Calculations with PBE in the unnamed plane-wave code are used to find the share of As replaced by Sb at which the lattice parameter c of AlInAsP (Pmm2) comes to 5.792 Å, within 0.007 Å. For this question, results can be obtained at 0, 33.3, 66.7 and 100 % only.

A first run was made at 66.7 %, giving 5.909 Å.

As the value is too high and the direction could not yet be judged, a second run was carried out at 33.3 %. A value of 5.849 Å was obtained.

A straight line through the last two runs reaches the target at about 2 %. The nearest available setting, 0 %, was run next and gave 5.793 Å.

The result lies within the tolerance of the target, and no further runs are made. In total, three runs were required.